### A screen of chlorine-doped crystals for a given maximum gap near the Fermi level

The aim is to find, among 11 chlorine-doped crystals, one with a maximum gap near the Fermi level of 3.00 eV (tolerance 0.10 eV). Candidates are calculated one by one using r2SCAN in the unnamed plane-wave code. For each candidate, the distance to the site's neighbours is already known from earlier calculations and is given here.

| candidate | crystal structure | defect | mean distance to neighbours (Å) |
|---|---|---|---|
| BaBe3O4 | P-62c | Cl-doped, cell of 64 atoms | 2.07 |
| Mg2SeS | R3m | Cl-doped, cell of 32 atoms | 2.64 |
| Mg3Pb4Se4S3 | R3m | Cl-doped, cell of 42 atoms | 3.02 |
| Na2MgC2O6 | R-3 | Cl-doped, cell of 44 atoms | 2.42 |
| Sc2O3 | C2/m | Cl-doped, cell of 30 atoms | 2.52 |
| ZnHgS2 | P6_3mc | Cl-doped, cell of 32 atoms | 2.78 |
| Li2Se | antifluorite | Cl-doped, cell of 48 atoms | 2.73 |
| HfCu2Se3 | C2/m | Cl-doped, cell of 24 atoms | 2.88 |
| Mg2GaCuSe4 | I-42m | Cl-doped, cell of 40 atoms | 2.70 |
| Zn2SeS | P-4m2 | Cl-doped, cell of 32 atoms | 2.59 |
| HgTe | P3_221 | Cl-doped, +2.25% biaxial strain in the (0001) plane, cell of 24 atoms | 2.71 |

For chlorine-doped crystals, earlier results link a larger distance to the site's neighbours to a smaller maximum gap near the Fermi level in most cases, so candidates were chosen with this in mind.

Cl-doped Mg3Pb4Se4S3 is calculated first and gives 0.37 eV. Too low. Moving to a smaller distance to the site's neighbours, the search takes Cl-doped Sc2O3, at 2.52 Å, which returns 4.05 eV. Draw a straight line through the last two results. It reaches the target near a distance to the site's neighbours of 2.66 Å. The closest remaining candidate is Cl-doped Mg2SeS (2.64 Å), and it gives 3.06 eV. That matches 3.00 eV closely enough, so the search stops after three runs.